Which of 14 point defects in crystals that contain arsenic has a change in volume per atom of −0.813 %, within 0.200 %? I calculate the change in volume per atom with r2SCAN in the unnamed plane-wave code, one candidate at a time.

The distance to the site's neighbours of each candidate is known from earlier calculations and is listed below.

| candidate | crystal structure | defect | mean distance to neighbours (Å) |
|---|---|---|---|
| Nb6AsP5 | C2 | Ti-doped, cell of 60 atoms | 2.530 |
| SrPd2As2 | P4/mmm | 8.33% In | 2.730 |
| ZrPd7As2 | I4/mmm | Ta-doped, cell of 50 atoms | 2.793 |
| Ga3In2As5 | R3m | 20% Si | 2.555 |
| MgGeAs2 | I-42d | Se-doped, cell of 32 atoms | 2.632 |
| Ga2SbAs | R3m | P-doped, cell of 28 atoms | 2.434 |
| KHgAs | P6_3/mmc | In-doped, cell of 24 atoms | 2.637 |
| Ga6Sb2AsP3 | C2 | In-doped, cell of 36 atoms | 2.640 |
| BeSnAsP | Cc | B-doped, cell of 32 atoms | 2.070 |
| VCrAs2 | Pmc2_1 | 25% P | 2.526 |
| Ca3As2P | P-62m | La-doped, cell of 36 atoms | 3.009 |
| Mg2Si2AsP3 | C2 | 4.17% S | 2.453 |
| AlGa2As2P | P3m1 | Te-doped, cell of 24 atoms | 2.668 |
| Al2In2As3P | Fmm2 | 10% Hg | 2.609 |

In earlier results for point defects in crystals that contain arsenic, the change in volume per atom mostly rises with the distance to the site's neighbours, so a larger distance to the site's neighbours points to a larger change in volume per atom. I picked candidates on that basis.

The first candidate is In-doped KHgAs, with a change in volume per atom of 1.116 %.

Too high, so next comes P-doped Ga2SbAs with a smaller distance to the site's neighbours of 2.434 Å, giving −0.794 %.

P-doped Ga2SbAs gives −0.794 % and so meets the target of −0.813 %, after two runs in all.